The task is to find the share of O replaced by S that gives CdO (rock salt) a Debye temperature of 347.8 K within 2.0 K. Each run is a PBEsol calculation in the unnamed code. Only 0, 25, 50, 75 and 100 % are available as settings for the runs.

I started at 25 %, which gives 337.7 K.

This falls short of the target. A second run at 0 % is needed to see which way to move, and it gives 346.4 K.

That is within the tolerance, so the search stops here.